We wish to determine the pressure for which K2SrH2Br2 (P4/mmm) has a band gap of 2.558 eV, allowing a tolerance of 0.020 eV. Each trial is a calculation with PBE+D3, carried out in SIESTA. The search is restricted to the settings at which runs can be performed, namely 0, 2, 4 and 8 GPa.

At 0 GPa, the initial run gives 2.962 eV. The first run was made at the extreme setting, and the value obtained is too high. Only settings on one side remain, so 2 GPa is taken next. It gives 2.844 eV.

A straight line through the last two runs reaches the target at about 6.8 GPa. The nearest available setting is 8 GPa, which gives 2.557 eV. The result therefore meets the target within the tolerance. In total, three runs were needed.